The lattice parameter a of Si3Ge4Sn3 (R3m) depends on the share of Si replaced by C. We seek the setting that gives 7.1327 Å, within 0.0200 Å, using calculations with PBEsol in GPAW. The search is restricted to the settings at which runs can be performed, namely 0, 16.7, 50, 83.3 and 100 %.

The first run, at 50 %, gives 6.8219 Å.

This is too low. With a single run the direction is not yet known, so a second run is made at 100 %. It gives 6.4132 Å.

A straight line through the last two runs reaches the target at about 12 %. The nearest available setting is 16.7 %, which gives 7.0713 Å.

The change was in the right sense but too small. The next run is therefore made further on, at 0 %, and gives 7.1896 Å.

No available setting meets the target of 7.1327 Å. It lies between the results for the neighbouring settings 0 % and 16.7 %, but both fall outside the tolerance. The nearest result is that for 0 %, namely 7.1896 Å, and linear interpolation places the target at about 8 %.